Using Stillinger-Weber in LAMMPS, I look for the pressure at which ZnHgSeS (P3m1) reaches a lattice parameter c of 6.632 Å, within 0.002 Å. Runs are available at 0, 0.5, 1 and 1.5 GPa and at no other settings.

Run one, at 0 GPa: 6.677 Å.

So far the result is too high. Because pressure usually shortens the lattice parameters, the next run used 1 GPa. It gives 6.647 Å.

From a straight line through the last two points, the target lies at roughly 1.50 GPa. I use 1.5 GPa and get 6.633 Å.

This result lies within the tolerance of the target, and I stop after three runs.